**Selecting from single layers by effective electron mass**

The question here is which of 12 single layers has an effective electron mass of 0.72 mₑ, within 0.02 mₑ. The effective electron mass was calculated with GLLB-SC in GPAW, for one candidate at a time. We did not relax the structures again. They had already been relaxed with PBE. The table below gives the minimum direct gap for each candidate, as obtained in earlier calculations.

| candidate | minimum direct gap (eV) |
|---|---|
| InGe2SbS5 | 1.428 |
| In6Se5S | 2.681 |
| BiSbTe3 | 1.665 |
| Mg2SnSe6S | 2.863 |
| SnSeS | 2.218 |
| TeO2 | 4.404 |
| GeSeS | 1.048 |
| In2NCl | 1.685 |
| Ga6Se5S | 3.147 |
| BiSb3Se6 | 1.511 |
| InI | 3.533 |
| YInS2Cl2 | 5.019 |

For single layers, earlier results indicate that the effective electron mass is mostly larger where the minimum direct gap is larger. The choice of candidates follows this trend.

The search begins with In6Se5S. Its effective electron mass is 0.22 mₑ. This is too low, so the next candidate should have a larger minimum direct gap. We chose TeO2, with a minimum direct gap of 4.404 eV, which gives 0.71 mₑ. This crystal is the one we were looking for, and the search ends here.